Using PBE in PySCF 2.15.1, we search for the share of Ba replaced by Pb at which the effective electron mass of BaTe (rock salt) equals 0.140 mₑ within 0.004 mₑ. All calculations use structures relaxed with PBEsol. The available settings are limited to 0, 25, 50, 75 and 100 %.

Run 1 at 0 % gives 0.274 mₑ. Since the first run, at an extreme setting, came out too high, settings on only one side are left. Next: 50 %, giving 0.127 mₑ.

The target lies between the results at 0 % and 50 %, so the next run is at 25 %, between them. It gives 0.138 mₑ. This is within tolerance of the target, so the search ends.

The runs described above are collected below in the order they were carried out.

```
share replaced (%)  electron mass (mₑ)
0                                0.274
50                               0.127
25                               0.138
```